For TiCu (P4/nmm), we search for the pressure that gives a density of 6.946 g/cm³ within 0.020 g/cm³. The calculations use PET-OMAD-S in UPET 0.3.1. Calculations are possible at 0, 2, 4, 6 and 8 GPa and at no intermediate or further settings.

Our first run uses 8 GPa and returns 7.064 g/cm³.

The value so far is too high. Since pressure raises the density, the next run moves to 4 GPa, which gives 6.887 g/cm³.

Drawing a straight line through the last two results, we expect the target at about 5.3 GPa. The nearest setting, 6 GPa, yields 6.978 g/cm³.

No available setting meets the target. The neighbours 4 GPa and 6 GPa bracket 6.946 g/cm³, yet both miss it by more than the tolerance. 6 GPa comes closest, at 6.978 g/cm³, and linear interpolation places the target near 5.3 GPa.